## Choice of the strain along [0001] under uniaxial stress for a wanted mean nearest-neighbour distance in CdS (wurtzite)

For CdS (wurtzite), a mean nearest-neighbour distance of 2.5367 Å is wanted, within 0.0004 Å. The strain along [0001] under uniaxial stress that gives it is found from SCAN calculations in GPAW. No settings other than -2, -1, 0, +1 and +2 % can be used for the runs.

The starting point is 0 %. There, 2.5345 Å is found. +1 % is chosen next. The reason is that the current value is too low and stretching a crystal usually moves its atoms apart. The run at +1 % gives 2.5368 Å. The target of 2.5367 Å is therefore reached within the tolerance. The search stops here.